### Fermi velocity among crystals that contain arsenic

Which of 8 crystals that contain arsenic has a Fermi velocity of 3.8 ×10⁵ m/s, within 0.1 ×10⁵ m/s? Candidates are calculated one after another with LDA in SIESTA. The geometries used here come from an earlier relaxation with PBEsol.

For every candidate the mean atomic mass is already available:

```
candidate  structure  mean atomic mass (u)
Nb2AsP          Imm2                  72.9
MoAs       NiAs type                  85.4
NbMoAs2        P-6m2                  84.7
FeAs       NiAs type                  65.4
CrAs       NiAs type                  63.5
FeNiAsBr        P3m1                  67.3
MnAs       NiAs type                  64.9
InAs       rock salt                  94.9
```

Within crystals that contain arsenic, earlier results link a higher mean atomic mass to a higher Fermi velocity in most cases, which guides the choice of candidates.

A first calculation, for InAs, yields 8.5 ×10⁵ m/s.

Too high a value calls for a lower mean atomic mass. The candidate FeNiAsBr, with 67.3 u, is calculated next and gives 1.8 ×10⁵ m/s.

The last two points, taken on a straight line, suggest a mean atomic mass of about 75.5 u. The best remaining match is Nb2AsP, with 72.9 u, and its result is 3.1 ×10⁵ m/s.

With the result too low, NbMoAs2 is chosen for its higher mean atomic mass of 84.7 u. It returns 3.7 ×10⁵ m/s.

That value meets the target of 3.8 ×10⁵ m/s, so this crystal is the one looked for.